Adjustment of biaxial strain in its plane to reach a prescribed ionisation energy for BiSbTe3 (single layer)

Sought is the biaxial strain in its plane at which BiSbTe3 (single layer) has an ionisation energy of 5.495 eV, within 0.020 eV. Calculations with PBE in GPAW 26.7.0 are used. Runs are restricted to 0, +1.5, +3 and +6 %, and no other settings can be used.

At 0 %, a value of 5.165 eV is obtained.
The opening run at the outermost setting gave too low a value. The search was accordingly continued on the only side left, with +1.5 %, for which 5.255 eV was obtained.
From a straight line through the last two results, the target is expected at about +5.5 %. The run at +6 %, the nearest possible, gives 5.503 eV.
This is within the tolerance, and the search ends.